## Searching crystals of space group Pm that contain nitrogen for a target density

Calculations with PBE in VASP 6.6.1 are run on one candidate at a time to find which of 9 crystals of space group Pm that contain nitrogen has a density of 2.8 g/cm³, within 0.2 g/cm³.

Before any calculation of the target property, the mean atomic mass of every candidate was already available, as listed below.

```
candidate	mean atomic mass (u)
Ga2InBN4	40.1
TaW5N6	98.7
Hf5GeN8	76.9
Y3AlGa3InN8	45.6
AlGa2InAs2N2	57.4
Ga2In2AsN3	60.8
Al7GaN8	23.2
YAlB2N4	24.2
Al3BP2N2	22.7
```

Since earlier results for crystals of space group Pm that contain nitrogen show that those with a higher mean atomic mass mostly also have a higher density, the mean atomic mass served as a guide in choosing the next candidate.

A first calculation, for Ga2In2AsN3, returns 6.1 g/cm³. Being above the target, this calls for a lower mean atomic mass. The next candidate is therefore Ga2InBN4, whose mean atomic mass of 40.1 u leads to 6.0 g/cm³. To bring the value down, the search turns to Al3BP2N2, which has a lower mean atomic mass of 22.7 u. Its result is 2.8 g/cm³. This crystal is the one that was looked for, and the search stopped here.